# Picking one of the crystals of four elements by its shear modulus

Task: which of 12 crystals of four elements has a shear modulus of 92 GPa, within 3 GPa? We calculate the shear modulus with SevenNet-0 in SevenNet 0.13.0, one candidate at a time. Earlier calculations provide one more number per candidate, the volume per atom. See the table.

<table>
<tr><th>candidate</th><th>structure</th><th>volume per atom (Å³)</th></tr>
<tr><td>Al2Ga3Sb4As</td><td>Imm2</td><td>28.733</td></tr>
<tr><td>Ta2NbVO8</td><td>Cmm2</td><td>12.069</td></tr>
<tr><td>La2ScInO6</td><td>R3</td><td>14.317</td></tr>
<tr><td>CoPdPt2Si4</td><td>Pm</td><td>14.375</td></tr>
<tr><td>ZrNiRuSi2</td><td>I-4m2</td><td>14.816</td></tr>
<tr><td>Sc3Cd2AgSn3</td><td>Amm2</td><td>22.959</td></tr>
<tr><td>Mg2SiSnN4</td><td>P2_1</td><td>12.494</td></tr>
<tr><td>AlTlAsP</td><td>P3m1</td><td>26.241</td></tr>
<tr><td>EuScMn4P4</td><td>P2/m</td><td>16.014</td></tr>
<tr><td>Ti2IrRuO8</td><td>Cmm2</td><td>10.959</td></tr>
<tr><td>Ta2VCN2</td><td>P3m1</td><td>10.650</td></tr>
<tr><td>Sc3GaInN5</td><td>Cm</td><td>11.501</td></tr>
</table>

We use a trend from earlier results. In crystals of four elements, a larger volume per atom usually comes with a lower shear modulus.

1. The first candidate is AlTlAsP. The calculation gives 19 GPa.
2. This falls short. We try Ta2VCN2, with a smaller volume per atom of 10.650 Å³. It gives 92 GPa.

So this crystal is the one we wanted. We stop.